Screening crystals of space group P3 that contain oxygen by band gap

Problem: which of 11 crystals of space group P3 that contain oxygen has a band gap of 1.70 eV, within 0.08 eV? The band gap is calculated with PBE in GPAW, one candidate at a time.

Previous calculations provide the formation energy of all candidates. They are collected in the following table.

| candidate | formation energy (eV/atom) |
|---|---|
| Si2SnCO8 | −1.8826 |
| HfSiGe2O8 | −2.2299 |
| TiSi2CO8 | −2.3037 |
| Si2GeSnO8 | −2.0383 |
| SiGe2PbO8 | −1.5390 |
| K4TaSbO6 | −1.8485 |
| GeSn3O8 | −1.3453 |
| K3SO2 | −1.0352 |
| ZrSiGe2O8 | −2.2406 |
| SiGeSn2O8 | −1.6957 |
| Ba3Zn3AsPTeO14 | −2.0103 |

The choice is guided by earlier results for crystals of space group P3 that contain oxygen: in these, a higher formation energy mostly comes with a smaller band gap.

1. We start with TiSi2CO8. The result is 3.72 eV.
2. Since the value exceeds the target, we move to a higher formation energy and take K3SO2, whose formation energy is −1.0352 eV/atom. The result is 1.73 eV.

This crystal meets the target 1.70 eV within the tolerance, so it is the one sought. The search ends after two runs.